Target for this series: a mean nearest-neighbour distance of 2.9391 Å for Hf2CdAg (P4mm), within 0.0007 Å, by adjusting the biaxial strain in the (001) plane. Calculations are done with PBEsol in SIESTA. It should be recorded that runs were possible at -1.5, 0, +1.5 and +3 % and at no other settings.

The first run, at -1.5 %, gave 2.9463 Å.
Because the first run was made at the extreme setting and its result was too high, the search can proceed in one direction only. The run at +1.5 % followed and gave 2.9344 Å.
According to a linear estimate based on the last two runs, the target lies at about +0.3 %. The nearest possible setting is 0 %, and it gave 2.9388 Å.
This result falls within the accepted tolerance around the target of 2.9391 Å. No further setting was tested.